Which of the crystals that contain tantalum comes closest to the target density of states near the Fermi level

Our aim was to identify, among 11 crystals that contain tantalum, a crystal with a density of states near the Fermi level of 0.290 states/eV per atom to within 0.020 states/eV per atom. Each candidate's density of states near the Fermi level was calculated in turn with LDA in GPAW. We took the crystal structures as relaxed earlier with r2SCAN.

The table below gives the mean atomic mass of each candidate, which was known before the search began.

| candidate | structure | mean atomic mass (u) |
|---|---|---|
| Ta2VC3 | P-3m1 | 74.81 |
| TaNbW2 | Pmmm | 160.38 |
| TaCo3Ru3Mo | P4mm | 94.61 |
| Y2TaAs3O | Immm | 85.65 |
| Ta2VRu2N5 | P-6m2 | 68.50 |
| TiTaSi4 | F222 | 56.86 |
| Ta2NbW3 | Cmmm | 167.72 |
| HfTaSi | P4/nmm | 129.17 |
| Ta2Si3Ge | Amm2 | 86.46 |
| TaW2N3 | R32 | 98.44 |
| TaNb2Ge6 | C222 | 89.17 |

Among crystals that contain tantalum, a higher mean atomic mass has generally gone together with a higher density of states near the Fermi level in earlier results, so the search was steered accordingly.

1. Our starting point was Y2TaAs3O, for which the calculation gave 0.176 states/eV per atom.
2. The result was too low. We therefore chose a candidate with a higher mean atomic mass, TaW2N3 with 98.44 u, and obtained 0.453 states/eV per atom.
3. A linear estimate from the latest two points places the target at a mean atomic mass of about 90.91 u, and TaNb2Ge6, whose mean atomic mass of 89.17 u is closest among those left, gave 0.396 states/eV per atom.
4. This is too high, so we turned next to a crystal with a lower mean atomic mass, namely Ta2Si3Ge, whose mean atomic mass is 86.46 u. It gave 0.286 states/eV per atom.

That matches the target of 0.290 states/eV per atom, and the search was complete.